# A screen of films with (100) faces for a chosen minimum direct gap

Which of 10 films with (100) faces has a minimum direct gap of 1.498 eV, within 0.050 eV? To answer this, we run PBEsol calculations in CP2K 2026.2, one candidate at a time. Earlier calculations supply the mean nearest-neighbour distance for all candidates, and I list them here.

```
candidate          crystal structure                    film  mean nearest-neighbour distance (Å)
Pb2SeS(100)                   Pmn2_1                   6.4 Å                                2.731
CsCSN(100)                      Pnma                   4.1 Å                                1.781
VAlO4(100)                     I-4m2                   7.4 Å                                1.761
In3Sb2As(100)                  I-4m2                   4.5 Å                                2.723
La2Zn2SbAsO2(100)                  –  8 Å, As at the surface                                2.408
HfSnO4(100)                     Cmmm                  13.5 Å                                2.028
SnPbTeS(100)                    Pmmn                   4.4 Å                                2.761
ZnGeN2(100)                   Pna2_1                  10.8 Å                                1.867
Sr2TiO4(100)                  I4/mmm                   9.7 Å                                2.090
LiAlBr4(100)                    Cmmm                   8.4 Å                                2.425
```

For films with (100) faces, earlier results link a larger mean nearest-neighbour distance to a smaller minimum direct gap in most cases, and this guides the choice.

For the first candidate, VAlO4(100), we obtain 1.694 eV.

Because the result is too high, we move to a larger mean nearest-neighbour distance and choose CsCSN(100) (1.781 Å). Its result is 4.332 eV.

The rule of thumb fails for CsCSN(100), whose result lies further from the target. Clearly the mean nearest-neighbour distance does not tell the whole story, and the search goes on. To bring the result down, we look for a crystal with a larger mean nearest-neighbour distance. SnPbTeS(100), at 2.761 Å, gives 1.085 eV.

A linear estimate from the last two results points to a mean nearest-neighbour distance of about 2.636 Å. In3Sb2As(100) comes closest among those left, with 2.723 Å, and gives 0.829 eV.

Against the rule of thumb, In3Sb2As(100) takes us further from the target. The mean nearest-neighbour distance alone does not decide the outcome, and we go on. Because the result is too low, we move to a smaller mean nearest-neighbour distance and choose LiAlBr4(100) (2.425 Å). Its result is 1.505 eV.

The result falls within the tolerance, so this is the crystal the search is after.